### Search among crystals of space group P-6m2 that contain tin for a specified c-axis Drude plasma energy

For a set of 10 crystals of space group P-6m2 that contain tin, a candidate with a c-axis Drude plasma energy of 3.610 eV, within 0.100 eV, was sought. The calculations were performed with VASP and PBEsol, one candidate at a time. Values of the volume per atom are available from earlier calculations for all candidates and are collected in the following table.

| candidate | volume per atom (Å³) |
|---|---|
| Cu5Sn | 13.900 |
| Cu2SnBi | 19.658 |
| SrGeSn | 28.539 |
| Au2PdSn | 20.223 |
| Ag2AuSn | 18.780 |
| Cu2SnSb | 18.649 |
| Au2SnBi | 23.936 |
| Cu2PdSn | 16.444 |
| Ni2SnBi | 17.714 |
| InCu2Sn | 18.152 |

Among crystals of space group P-6m2 that contain tin, a larger volume per atom has been found in earlier results to go mostly with a lower c-axis Drude plasma energy, and the selection was guided accordingly. The calculation for Cu2PdSn, chosen as the first candidate, yielded 7.280 eV. As the value was too high, SrGeSn was taken next because of its larger volume per atom of 28.539 Å³. A value of 3.653 eV was obtained. Since this result lies within the tolerance, the search was concluded with this crystal.